The question is at which pressure the volume per atom of GaCd4CuO6 (P2/m) reaches 11.469 Å³, within 0.030 Å³. Calculations with PBEsol in VASP 6.6.1 provide the answer. Calculations are available only at 0, 1.5, 3, 4.5 and 6 GPa, so the search is confined to these settings.

The value obtained at 0 GPa, the starting point, is 12.090 Å³.
Because pressure lowers the volume per atom, a result that is too high points to the side of the range where 3 GPa lies, and the run at that setting gave 11.751 Å³.
From the last two runs, a linear estimate puts the target at roughly 5.5 GPa. The closest setting that can be used is 6 GPa, where the value is 11.489 Å³.
That result falls within the tolerance, which brought the search to an end.

The following table gathers all of the runs described above, arranged in the order in which they were made.

| pressure (GPa) | volume per atom (Å³) |
|---|---|
| 0 | 12.090 |
| 3 | 11.751 |
| 6 | 11.489 |